We look for the biaxial strain in the (0001) plane that brings the minimum direct gap of AlBN2 (R3m) to 4.49 eV, to within 0.01 eV, calculating with r2SCAN in VASP. The calculations start from structures that had already been relaxed with PBEsol. Calculations were possible only at -1.6, -0.8, 0, +0.8 and +1.6 %.

The search begins at 0 %, with a result of 4.53 eV.

That is too high, and one run does not tell us which way to go, so a second run follows at +0.8 %. It gives 4.56 eV.

Going by a straight line through the last two runs, the target lies at about −1.07 %. So the next run is at −0.8 %, the nearest possible setting, which gives 4.49 eV.

With this result inside the tolerance, we can stop the search.